The question now is which of 15 crystals that contain phosphorus has a band gap of 1.1 eV, to within 0.1 eV. I calculate the band gap with r2SCAN in GPAW, one candidate at a time. The geometries used here come from an earlier relaxation with PBEsol, which is a different method. I already know the mean atomic mass of all candidates. Here it is:

| candidate | mean atomic mass (u) |
|---|---|
| AuP2I (Pmma) | 96.5 |
| FeRuSiP (Pm) | 54.0 |
| In3SbAsP (Cm) | 95.4 |
| Al4Sb3P (Cm) | 63.0 |
| AlGaIn4P6 (Cm) | 61.8 |
| AlGa2AsP2 (Imm2) | 50.5 |
| BaFe2AsP (I4mm) | 71.0 |
| Al3P2N (I-4m2) | 26.2 |
| WP (I4_1md) | 107.4 |
| GaTlAsP (Pmm2) | 95.0 |
| Ga2InP3 (Imm2) | 57.9 |
| Ba5P4 (Pnma) | 90.1 |
| TiPN3 (Amm2) | 24.2 |
| Al4Ga2As5P (Cm) | 54.4 |
| B2PN (P3m1) | 16.7 |

For crystals that contain phosphorus, I know from earlier results that the band gap mostly falls as the mean atomic mass rises. Where I need a smaller band gap, I pick a candidate whose mean atomic mass is higher.

1. The first candidate is Ga2InP3. It gives 1.8 eV.
2. Too high, then. I move to Ba5P4, whose mean atomic mass is higher at 90.1 u, and get 1.1 eV.

That meets the target 1.1 eV within the tolerance, so the search ends with this crystal.